## Searching crystals that contain oxygen for a target maximum atomic spin moment

Using LDA in Quantum ESPRESSO, the maximum atomic spin moment is calculated candidate by candidate until one of the 10 crystals that contain oxygen comes within 0.1 μB of 2.9 μB. All structures were first relaxed with PBEsol, and these relaxed structures were used here. Each candidate's density of states near the Fermi level comes from earlier calculations and is shown in the following table.

```
candidate,DOS within 0.2 eV of the Fermi level (states/eV per atom)
TiFeO3 (R3c),0.433
NbRuO4 (Cmmm),0.699
LaTiO3 (P3m1),0.639
RuWO5 (I4mm),0.729
Sr2VFeO6 (P4/mmm),0.268
Sr2CoWO6 (Fm-3m),0.420
La2AlRuO6 (Fm-3m),0.424
TiCrO3 (R-3),0.373
BaTi3O6 (P4/mmm),0.564
ScMnO3 (P6_3/mmc),0.139
```

Within crystals that contain oxygen, earlier results point to a smaller maximum atomic spin moment for those with a higher density of states near the Fermi level, in most cases. This serves as a guide in the search. A first calculation for Sr2CoWO6 yields a maximum atomic spin moment of 2.5 μB. Too low. The search turns to TiCrO3, whose density of states near the Fermi level of 0.373 states/eV per atom is lower, and finds 2.0 μB. The result for TiCrO3 moved away from the target, against the rule of thumb, so density of states near the Fermi level is not all that counts. The search goes on. With the result too low, Sr2VFeO6 follows, having a lower density of states near the Fermi level of 0.268 states/eV per atom. It gives 2.4 μB. The result falls short of the target. Moving to a lower density of states near the Fermi level, the next candidate is ScMnO3 (0.139 states/eV per atom), which gives 2.9 μB. With this result, the search has found its crystal.